Goal: find the biaxial strain in the (11-20) plane at which the minimum direct gap of Y2O3 (R-3c) reaches 4.611 eV, within 0.005 eV. Calculated with PBE in VASP 6.6.1. The available settings are -2.4, -1.6, -0.8 and 0 %. Nothing in between can be run.

First run at -0.8 %: 4.581 eV. Too low. One run does not show which way to go. Second run at -2.4 %: 4.502 eV.

By a straight line through the last two points, the target lies at about -0.19 %. The run at 0 %, the closest setting available, gives 4.609 eV. Close enough to 4.611 eV. Search done after three runs.

The runs above, listed in order:

```
strain (%)  minimum direct gap (eV)
-0.8                          4.581
-2.4                          4.502
0                             4.609
```